### Finding the biaxial strain in the (0001) plane that gives Al2SbP (R3m) a target volume per atom

The target is a volume per atom of 25.4 Å³ for Al2SbP (R3m), with a tolerance of 0.1 Å³. We vary the biaxial strain in the (0001) plane and compute each setting with PBEsol in VASP 6.6.1. The setup permits runs at -2, -1, 0, +1 and +2 %. No intermediate or further settings enter the calculation.

We start at 0 % and obtain 24.6 Å³. The current value is too low. Since stretching a crystal usually gives it more volume, the search moves to +1 %, which gives 25.0 Å³. A straight line through the last two runs reaches the target at about +2.0 %. The nearest available setting is +2 %, and it gives 25.4 Å³. With this result inside the tolerance around the target of 25.4 Å³, the search concludes after three runs.